# Adjusting the pressure to obtain a target mean nearest-neighbour distance for CdSe (wurtzite)

We searched for the pressure that brought the mean nearest-neighbour distance of CdSe (wurtzite) to 2.546 Å, within 0.004 Å, using LDA calculations performed with Quantum ESPRESSO. The grid of settings comprised 0, 2, 4 and 6 GPa only.

The first run, at 6 GPa, gave 2.532 Å.
The value obtained so far was too low. Since pressure usually brings the atoms closer together, the next run used 4 GPa, which gave 2.554 Å.
No setting met the tolerance. The target of 2.546 Å lay between the results for 4 GPa and 6 GPa, which are neighbouring settings, but neither result was close enough. The closer one was 4 GPa, with 2.554 Å. Linear interpolation between the two results placed the target at about 4.7 GPa.